We want to find the biaxial strain in the (001) plane at which the density of Si3GeO8 (C2) reaches 2.46 g/cm³, within 0.01 g/cm³. To answer this, we run MACE-MPA-0 calculations in MACE. Keep in mind that runs are possible at -1, -0.5, 0, +0.5 and +1 % and at no other settings.

Our starting point is 0 %. There the result is 2.51 g/cm³.

The result is too high. Physics helps with the next choice here: stretching a crystal usually lowers its density. Following this, we move to +0.5 %, which gives 2.48 g/cm³.

A straight line through the last two runs reaches the target at about +0.83 %. The nearest setting available is +1 %, which gives 2.46 g/cm³.

With 2.46 g/cm³ at +1 %, the target of 2.46 g/cm³ is met. This took three runs in all.